Among 14 crystals of four elements, one with a maximum zone-centre phonon frequency without LO shift of 180.5 cm⁻¹ is wanted. Results within 20.0 cm⁻¹ count as a match. The maximum zone-centre phonon frequency without LO shift comes from PBEsol calculations in VASP 6.6.1, done for one candidate after another. Earlier calculations provide the bulk modulus of all candidates. These values are listed below.

```json
[
  {"candidate": "Al8Sb4As3P", "structure": "C2", "bulk modulus (GPa)": 63.8},
  {"candidate": "K2ZnCdSb2", "structure": "P-6m2", "bulk modulus (GPa)": 25.1},
  {"candidate": "GaInBP3", "structure": "P3m1", "bulk modulus (GPa)": 87.5},
  {"candidate": "Ba2ZnWO6", "structure": "Fm-3m", "bulk modulus (GPa)": 143.3},
  {"candidate": "NiRu2Si2Ge", "structure": "P4/mmm", "bulk modulus (GPa)": 230.3},
  {"candidate": "YSc2AlN4", "structure": "I4/mmm", "bulk modulus (GPa)": 201.5},
  {"candidate": "Ga4SbAs2P", "structure": "P3m1", "bulk modulus (GPa)": 65.5},
  {"candidate": "Na3CaYSe4", "structure": "P-43m", "bulk modulus (GPa)": 35.8},
  {"candidate": "Mg2TiGeO6", "structure": "R3", "bulk modulus (GPa)": 175.8},
  {"candidate": "AlInCu2Se4", "structure": "P-3m1", "bulk modulus (GPa)": 58.2},
  {"candidate": "ScAl3Ga2N6", "structure": "C2/m", "bulk modulus (GPa)": 239.3},
  {"candidate": "YSc2In2N5", "structure": "Immm", "bulk modulus (GPa)": 188.5},
  {"candidate": "CdSnPbCl6", "structure": "P312", "bulk modulus (GPa)": 38.3},
  {"candidate": "LiGeBS4", "structure": "I-4", "bulk modulus (GPa)": 44.0}
]
```

Among crystals of four elements, a higher bulk modulus mostly goes with a higher maximum zone-centre phonon frequency without LO shift. This is known from earlier results. It helps us choose the next candidate. First, Ba2ZnWO6 is calculated. The result is 809.8 cm⁻¹. Since the value is too high, the search moves to a lower bulk modulus. The next candidate is K2ZnCdSb2, with 25.1 GPa. It gives 176.9 cm⁻¹. The target of 180.5 cm⁻¹ is met within the tolerance. The search over crystals took two runs.